Among 11 crystals that contain cadmium, we look for one whose band gap equals 2.23 eV, within 0.05 eV, calculating one candidate after another with HSE06 in VASP. The crystal structures come from a prior relaxation with PBE. The mean atomic mass of each candidate is already known and appears in the table below.

```json
[
  {"candidate": "MgCdSe2", "structure": "P3m1", "mean atomic mass (u)": 73.66},
  {"candidate": "Cd5Te3Se2", "structure": "I-4m2", "mean atomic mass (u)": 110.28},
  {"candidate": "Mg4CdSe5", "structure": "R3m", "mean atomic mass (u)": 60.45},
  {"candidate": "CdPbSeS", "structure": "P6_3mc", "mean atomic mass (u)": 107.66},
  {"candidate": "BeCdTeSe", "structure": "P3m1", "mean atomic mass (u)": 82.00},
  {"candidate": "CdSnP2", "structure": "I-42d", "mean atomic mass (u)": 73.27},
  {"candidate": "Zn3CdSeS3", "structure": "Amm2", "mean atomic mass (u)": 60.46},
  {"candidate": "MgZn2CdO4", "structure": "Pm", "mean atomic mass (u)": 41.43},
  {"candidate": "ZnCdGeO4", "structure": "Pmma", "mean atomic mass (u)": 44.92},
  {"candidate": "MgCd4TeS4", "structure": "I-4m2", "mean atomic mass (u)": 72.98},
  {"candidate": "Cd6TeSe2S3", "structure": "P3m1", "mean atomic mass (u)": 88.02}
]
```

Earlier results for crystals that contain cadmium show that those with a higher mean atomic mass mostly have a smaller band gap. This guides the choice of the next candidate.

First, we calculate BeCdTeSe and obtain 2.09 eV.

Too low, so we turn to MgCdSe2, whose mean atomic mass of 73.66 u is lower. It gives 2.27 eV.

With this result, the crystal matches the target, and the search finishes.